At what share of Al replaced by Pb does the lattice parameter c of Al4SnO8 (C2/m) reach 9.47 Å, within 0.01 Å? Calculations with PBEsol in the unnamed plane-wave code answer this. Calculations can be done for 0, 8.33, 12.5 and 25 % and for no other setting.

A first calculation at 25 % gives 9.58 Å.

The value from the first run is too high. That run used an extreme setting, so every remaining setting lies on one side. We try 12.5 % next and get 9.52 Å.

The linear estimate from the last two runs is about 2.1 %. We take 0 %, the nearest available, and obtain 9.38 Å.

Assuming a straight line through the last two runs, the target falls at about 8.0 %. The nearest setting, 8.33 %, gives 9.47 Å.

That is within the tolerance, so no further run is needed. Total: four runs.